The question here concerns NbVO4 (Cmmm): what pressure brings its mean nearest-neighbour distance to 1.9585 Å, give or take 0.0030 Å? Calculations with PBEsol, carried out in VASP 6.6.1, provide the answer. The calculations, however, can only be carried out at 0, 4, 8 and 16 GPa, and at no other settings.

At 0 GPa, the initial run gives a value of 1.9716 Å.

The result up to this point is too high. It is known that pressure usually brings the atoms closer together, so the setting has to be shifted accordingly, and with 4 GPa the calculation gives 1.9575 Å.

This lies within the tolerance of the target, so the search ends here.

By interpolating between the results, we estimate that 1.9585 Å exactly would correspond to about 3.72 GPa.